## Which of the films with (110) faces has the wanted ionisation energy

One at a time, 10 films with (110) faces are calculated with LDA in GPAW 26.7.0 until one has an ionisation energy of 5.090 eV, within 0.100 eV. The band gap of every candidate is already known from earlier calculations. The values are these.

| candidate | crystal structure | film | band gap (eV) |
|---|---|---|---|
| Pb2SeS(110) | P4/mmm | 6.0 Å | 1.3 |
| Si6AsN5O3(110) | – | 14 Å, As at the surface | 0.9 |
| AlSb(110) | zinc blende | 15.2 Å | 0.5 |
| SiO2(110) | I-4 | 6.2 Å | 3.5 |
| GaP(110) | – | 8 Å, P at the surface | 1.1 |
| ZnGeAs2(110) | I-42d | 4.0 Å | 1.0 |
| In5Sb3P2(110) | – | 11 Å, P at the surface | 0.3 |
| In3AsP2(110) | – | 12 Å, As at the surface | 0.9 |
| ZrSiO4(110) | I4_1/amd | 9.3 Å | 4.4 |
| ZnSe(110) | zinc blende | 5.9 Å | 1.8 |

In earlier results for films with (110) faces, the ionisation energy was mostly higher where the band gap was larger. This rule, limited to films with (110) faces, informs the selection.

Starting with ZnGeAs2(110), the result is 5.536 eV. Since the value is too high, In5Sb3P2(110) is chosen for its smaller band gap of 0.3 eV. Its result is 4.927 eV. A straight line through the last two results puts the target at a band gap of about 0.5 eV. Of those left, AlSb(110) comes nearest (0.5 eV) and gives 5.034 eV. That result meets the target of 5.090 eV, and the search stops after three runs.